# Finding a crystal with a target longitudinal speed of sound among crystals of three elements

Which of 10 crystals of three elements has a longitudinal speed of sound of 3.3 km/s, within 0.1 km/s? We calculate the longitudinal speed of sound one candidate at a time with r2SCAN in GPAW. Known values of the volume per atom, from earlier calculations, are as follows:

```
candidate	structure	volume per atom (Å³)
NaAlTe2	I-42d	33.8
AlAgS2	I-42d	21.3
Li2AlPt	F-43m	13.7
NaTiAs	P4/nmm	21.0
LiRu2W	Heusler	13.6
Ga3InAs4	P-43m	24.2
GaInAs2	I-42d	25.5
LaAl3Ag2	P6/mmm	19.8
GaAgTe2	P-4m2	30.5
Na3LiBr4	Pm-3m	25.2
```

In earlier results for crystals of three elements, the volume per atom and the longitudinal speed of sound mostly moved in opposite directions, with a larger volume per atom matching a lower longitudinal speed of sound. This informs which candidate comes next.

The first result, for LiRu2W, is 5.5 km/s. This is too high, so the next candidate has a larger volume per atom: GaAgTe2, with 30.5 Å³. It gives 3.5 km/s. A linear estimate from the last two results gives a volume per atom of about 32.2 Å³. The closest remaining candidate is NaAlTe2, at 33.8 Å³, which yields 3.0 km/s. The search ends without a match. From the results so far and the rule that guided the search, the wanted crystal should have a volume per atom between 30.5 Å³ and 33.8 Å³, but none of the untried candidates lies in that range. The closest result was that of GaAgTe2, at 3.5 km/s.